Which strain along [1-100] under uniaxial stress yields a band gap of 0.288 eV (within 0.007 eV) for GaIn3Se4 (P3m1)? We answer with PBE+D3(BJ) calculations in GPAW. Runs are possible at -0.75, 0, +0.75 and +1.5 %, and at no other setting.

The first run, at 0 %, gives 0.334 eV. The result lies above the target. To find the direction, we run at +0.75 %, which yields 0.285 eV. With this run the target 0.288 eV is met within the tolerance. The search is complete after two runs.